# Search among crystals of space group P-6m2 for a target elastic constant C33

The search covers 8 crystals of space group P-6m2. Elastic constant C33 is calculated successively with rVV10 in the unnamed plane-wave code until a value within 0.6 GPa of 57.4 GPa is found. The table lists the formation energy of every candidate, taken from earlier calculations.

| candidate | formation energy (eV/atom) |
|---|---|
| WMo3Se8 | -0.560 |
| GaTlSeS | -0.353 |
| TaWTe4 | -0.099 |
| TiMo3Te8 | -0.260 |
| WMo3Te8 | -0.128 |
| TaWS4 | -1.012 |
| TiMoTe4 | -0.348 |
| NbMoS4 | -1.053 |

For crystals of space group P-6m2, earlier results indicate that the elastic constant C33 is mostly lower where the formation energy is higher. Candidates are selected accordingly.

TaWTe4 is calculated first. Result: 49.0 GPa. This is too low, so a crystal with a lower formation energy is next: WMo3Se8, with -0.560 eV/atom. It gives 55.2 GPa. The value is too low. TaWS4, whose formation energy is lower at -1.012 eV/atom, is calculated next and gives 60.4 GPa. No untried candidate has a formation energy in the interval from -1.012 eV/atom to -0.560 eV/atom, which is where the results so far and the search rule place the wanted crystal. The search therefore ended without finding it. The closest result was 55.2 GPa, obtained for WMo3Se8.